**Matching a required minimum direct gap within a set of crystals that contain tellurium**

Calculations with GLLB-SC in GPAW 26.7.0 were run on one candidate at a time to find which of 12 crystals that contain tellurium had a minimum direct gap of 3.85 eV, within 0.20 eV. The geometries had been relaxed with a different method, PBEsol, prior to these calculations. For each candidate, the mean atomic mass was known beforehand:

```
candidate,mean atomic mass (u)
Pb4TeSe2S (Cm),143
Cd2TeSe (Pmc2_1),108
MoTe2O9 (P-3m1),41
MgCdTe2 (P3m1),98
Sr3GeTe (P3m1),93
LiAlTe2 (I-42d),72
Mg5HgTe5S (Cm),83
Pb3Te2S (I4/mmm),151
Rb2TeO3 (C2/m),58
AlGaCdTe4 (I-4),103
Mg6TeSeS4 (R3),40
SnPbTe2 (R-3m),145
```

Candidates were picked using a trend seen in earlier results for crystals that contain tellurium, where those with a higher mean atomic mass mostly showed a smaller minimum direct gap. The first calculation, for Pb4TeSe2S, gave 1.01 eV. To bring the value up toward the target, Mg5HgTe5S was taken next for its lower mean atomic mass of 83 u. The result was 2.61 eV. The result was below the target, so the next candidate had a lower mean atomic mass. This was Rb2TeO3 (58 u), which gave 6.16 eV. A straight line through the last two results put the target at a mean atomic mass of about 74 u. Of the remaining candidates, LiAlTe2 came nearest, with 72 u, and it gave 3.95 eV. This crystal was within the tolerance of the target, and the search ended after four runs.